# Matching a required maximum zone-centre phonon frequency without LO shift within a set of crystals that contain yttrium

From 14 crystals that contain yttrium, a crystal is to be identified whose maximum zone-centre phonon frequency without LO shift is 602.7 cm⁻¹, within 20.0 cm⁻¹. The maximum zone-centre phonon frequency without LO shift is obtained one candidate at a time from PET-OMat-S calculations in UPET.

The following table gives the mean atomic mass of all candidates, as known beforehand.

| candidate | structure | mean atomic mass (u) |
|---|---|---|
| YSc2InN4 | P1 | 43.71 |
| YSc4N5 | C2/m | 33.88 |
| CsYHf2O6 | P4/mmm | 67.48 |
| Y3VO6 | P-62m | 41.37 |
| Y4MnFe3Si4 | P-4m2 | 57.54 |
| Y2Se3 | Immm | 82.95 |
| Y3Sc4AlN8 | Pm | 36.60 |
| Y6ScGaN8 | C2/m | 47.51 |
| Y3Hf3CoHg2 | Amm2 | 140.26 |
| YTi2N | P6_3/mmc | 49.66 |
| Y2AlGa3N6 | P3m1 | 41.50 |
| YRu3Sn2 | P6/mmm | 104.92 |
| Y2ScAlO6 | Fm-3m | 34.57 |
| Y3Sc4InN8 | Pmmm | 42.09 |

The choice is guided by earlier results for crystals that contain yttrium: where the mean atomic mass is higher, the maximum zone-centre phonon frequency without LO shift mostly takes a smaller value.

The search begins with Y2AlGa3N6. Its maximum zone-centre phonon frequency without LO shift is calculated to be 641.2 cm⁻¹. To lower the result, the search moves to a higher mean atomic mass: YTi2N, with 49.66 u, gives 520.2 cm⁻¹. A straight line through the last two results puts the target at a mean atomic mass of about 44.10 u. Of the crystals left, YSc2InN4 comes nearest, with 43.71 u. It gives 586.1 cm⁻¹. This crystal therefore satisfies the condition, and the search ends after three runs.